Among 14 crystals of space group P-6m2 that contain carbon, one with an elastic constant C44 of 30.04 GPa within 7.00 GPa is sought. PET-MAD-S 1.6 calculations in UPET 0.3.1, one candidate at a time.

From previous calculations, the candidates have the following formation energies:

```
candidate  formation energy (eV/atom)
Na2TlBC2                        1.068
Zr6AlSiC4                      -0.920
LiIn2TlC2                       0.315
Nb4VC2N3                       -0.969
NbVRuC                         -0.400
InTl3C3                         1.405
TiW2CN2                        -0.859
NaIn2TlC2                       0.759
NbVPC                          -0.835
Ba2Li2CS                       -0.527
KIn2TlC2                        0.746
TaNb2CN2                       -1.085
Nb6AlSiC4                      -0.653
Li6SeC                         -0.312
```

For crystals of space group P-6m2 that contain carbon, earlier results link a higher formation energy mostly to a lower elastic constant C44. The choice of candidates follows this. Candidate 1 is LiIn2TlC2, with an elastic constant C44 of 10.44 GPa. Since the result falls short, the next pick has a lower formation energy: Li6SeC at -0.312 eV/atom, yielding 15.68 GPa. Below the target, so a lower formation energy is tried next. NbVRuC, at -0.400 eV/atom, gives 32.43 GPa. Match found after three runs: this crystal meets 30.04 GPa within tolerance.